Using VASP 6.6.1 with PBE, we search for the biaxial strain in the (001) plane at which Li6Hf2O7 (C2/c) has a volume per atom of 10.613 Å³, to within 0.050 Å³. Runs can be done at -3, -1.5, 0, +1.5 and +3 %, but not at any setting in between or beyond.

The search begins at 0 %, with a result of 10.408 Å³. Physics helps here: stretching a crystal usually gives it more volume. As the current value is too low, we move to +3 %. The result is 10.875 Å³. A straight line through the last two runs reaches the target at about +1.3 %. The nearest available setting is +1.5 %, which gives 10.640 Å³. That is close enough to the target of 10.613 Å³, so the search ends after three runs.